**GaSb (zinc blende): share of Ga replaced by Al needed for a given volume per atom**

Looking for the share of Ga replaced by Al that gives GaSb (zinc blende) a volume per atom of 28.959 Å³ (within 0.040 Å³). Using PBEsol in VASP. The available settings are 0, 25, 50, 75 and 100 %. Nothing in between can be run.

At 25 % the value is 28.731 Å³. Under the target. A second setting is needed, 0 %. Result is 28.560 Å³. From a straight line through the last two results: about 58 %. Nearest setting, 50 %, gives 28.952 Å³. The result is within the tolerance. The search is finished after three runs.